For Cd3HgSe4 (Pm), we search for the biaxial strain in the (100) plane that yields a mean nearest-neighbour distance of 2.567 Å, allowing a deviation of 0.003 Å. Each trial is a calculation with Stillinger-Weber in LAMMPS 22 Jul 2025. Runs can be made at -3.6, -2.4, -1.2 and 0 %, but not at values in between or beyond these.

The search opens with a run at 0 %, and the result is 2.621 Å.
The result up to this point is too high. It is known that stretching a crystal usually moves its atoms apart, so the setting has to be shifted accordingly, and with −1.2 % the calculation gives 2.603 Å.
A linear estimate from the last two runs places the target at roughly −3.6 %, so the next run is at the nearest available setting, −3.6 %. It gives 2.566 Å.
Since this is within the tolerance, no further runs are needed, and the search ends after three runs.